**Search for the biaxial strain in the (0001) plane that gives WN (WC type) a target mean nearest-neighbour distance**

The biaxial strain in the (0001) plane is to be found at which WN (WC type) has a mean nearest-neighbour distance of 2.190 Å, within 0.001 Å. Calculations are done with PBEsol in VASP 6.6.1. Runs are restricted to the settings 0, +1, +2 and +3 %.

First, +2 % is tried, giving 2.196 Å. So far the result is too high. It is known that stretching a crystal usually moves its atoms apart. The next setting was therefore +1 %, which gave 2.190 Å. The target is reached within the tolerance, and the search is stopped.